We have 13 crystals that contain germanium. We want one with a formation energy of -2.453 eV/atom, give or take 0.100 eV/atom. Each candidate is calculated in turn with PBEsol in Quantum ESPRESSO.

Earlier calculations give the volume per atom of each candidate. The table lists these values.

```
candidate      structure  volume per atom (Å³)
Mg2GeO4           spinel                  10.1
Si3Ge3P8             P-6                  22.1
MnAlGe            P4/nmm                  14.4
BaZrGe2O7           Imma                  11.7
BaGaGeF           P4/nmm                  21.6
Ge3C               P-4m2                  16.8
Ni3RuSi3Ge            R3                  11.8
Ge6SnC              P3m1                  21.0
La2MgGeO6            R-3                  11.6
ZnGeAsP             P3m1                  21.2
Si3Ge3Sn2            R3m                  24.4
ZnCu2GeTe2Se2         P1                  23.9
RuGe            P6_3/mmc                  18.1
```

Among crystals that contain germanium, a larger volume per atom mostly goes with a higher formation energy. Earlier results show this. It guides which candidate to try next.

First candidate: BaGaGeF, with a formation energy of -1.716 eV/atom. We are above the target. We pick a crystal with a smaller volume per atom. That is RuGe, with 18.1 Å³, and it gives 0.289 eV/atom. RuGe did not behave as the rule of thumb predicts. Its result is further from the target. The volume per atom is only part of the picture. We are above the target. We pick a crystal with a smaller volume per atom. That is Mg2GeO4, with 10.1 Å³, and it gives -2.417 eV/atom. The target is met by Mg2GeO4, at -2.417 eV/atom. This took three runs.